### Screening crystals that contain mercury by effective hole mass

An effective hole mass of 0.15 mₑ, within 0.01 mₑ, is sought among 9 crystals that contain mercury. The effective hole mass of each candidate is obtained separately from a PBEsol calculation in VASP 6.6.1.

Earlier calculations have already provided the minimum direct gap of every candidate, summarised in the table that follows.

```
candidate	minimum direct gap (eV)
BeCd2HgTe4 (Pmm2)	0.587
Be3HgSe2S2 (R3m)	0.444
AgHgPS3 (Cc)	1.177
Cd3HgS4 (Cm)	0.604
CsYHgSe3 (Cmcm)	1.361
Zn2BeHgTe4 (Pm)	0.815
Mg3HgSeS3 (P3m1)	1.192
Zn3HgTe4 (P6_3mc)	0.663
Be2HgTe2Se (Imm2)	0.944
```

Within crystals that contain mercury, previous results suggest that a larger minimum direct gap usually comes with a larger effective hole mass, so the minimum direct gap serves as a guide. The search opens with Cd3HgS4, for which the result is 0.22 mₑ. To bring the result down, a crystal with a smaller minimum direct gap is needed, and BeCd2HgTe4, with a minimum direct gap of 0.587 eV, gives 0.15 mₑ. The value is close enough to the target of 0.15 mₑ, so the search ends with this crystal.